**Crystals of space group P1: screening by band gap**

Among 11 crystals of space group P1, one is sought whose band gap equals 1.31 eV to within 0.10 eV. Candidates are calculated in turn with PBEsol, using the unnamed code. The table below gives, for each candidate, the mean nearest-neighbour distance obtained in earlier calculations.

| candidate | mean nearest-neighbour distance (Å) |
|---|---|
| TaNbO5 | 1.9258 |
| Zn2HgTe3 | 2.6573 |
| MgGa2Te3Se | 2.5408 |
| Zn3Be2CdTe6 | 2.5099 |
| Zn2Cd3HgTe6 | 2.6893 |
| Si2GeSnO8 | 1.6830 |
| AlInSO2 | 1.9755 |
| Zn2HgS3 | 2.3502 |
| Cs4ZrHfI7Br5 | 2.9878 |
| Li2H6SeSO10 | 1.3262 |
| Zn2HgSe3 | 2.4662 |

The choice follows a trend seen in earlier results for crystals of space group P1, in which a larger mean nearest-neighbour distance mostly goes with a smaller band gap.

Starting with Zn2HgTe3, one obtains a band gap of 0.22 eV. Being too low, this result points to a crystal with a smaller mean nearest-neighbour distance. The choice falls on Zn2HgS3 (2.3502 Å), which yields 0.72 eV. On a linear estimate from the two most recent results, the target corresponds to a mean nearest-neighbour distance near 1.9878 Å. The closest remaining candidate is AlInSO2, at 1.9755 Å. Its result is 1.24 eV. The search thus ends with this crystal, whose value matches the target of 1.31 eV within the tolerance.